# The band gap of Ga3InN4 (P3m1) as a function of share of In replaced by Al

For Ga3InN4 (P3m1), we search for the share of In replaced by Al that gives a band gap of 1.5 eV within 0.1 eV. The runs use PBEsol in VASP 6.6.1. Calculations are available only at 0, 33.3, 66.7 and 100 %.

Run one uses 66.7 % and gives 2.0 eV.

This is too high. One run does not show which way to go. A second run at 33.3 % gives 1.5 eV. It matches the target of 1.5 eV within the tolerance. No further runs are needed.